In this exercise, the band gap of 13 crystals of three elements is calculated candidate by candidate with HSE06@PBE in GPAW, until one is found at 7.08 eV within 0.20 eV. All structures entered the calculations in the form obtained from an earlier relaxation with PBE. Each candidate's mean atomic mass is known already, and the table below lists it.

```
candidate,structure,mean atomic mass (u)
NaLuS2,R-3m,66
LuIn3O6,Cm,62
BaLiBi,P-62m,118
ZnSiAs2,I-42d,61
CaSiO3,R-3c,23
LiAsSe2,Cc,60
ZrSO,P2_13,46
GeSnO4,Pmn2_1,43
TaBiO4,I4_1/amd,76
Ag2IBr,Imm2,106
Ga3P2N,Cc,48
MgZnF4,P-42_1m,28
MgZn4O5,Cm,37
```

The choice is guided by a tendency seen in earlier results for crystals of three elements: a higher mean atomic mass mostly goes with a smaller band gap.

The search starts at BaLiBi, whose calculated band gap is 1.04 eV.

The value lies below the target, which points to a crystal with a lower mean atomic mass. For MgZnF4, with 28 u, the result is 7.14 eV.

This meets the requirement, and the search is complete after two runs.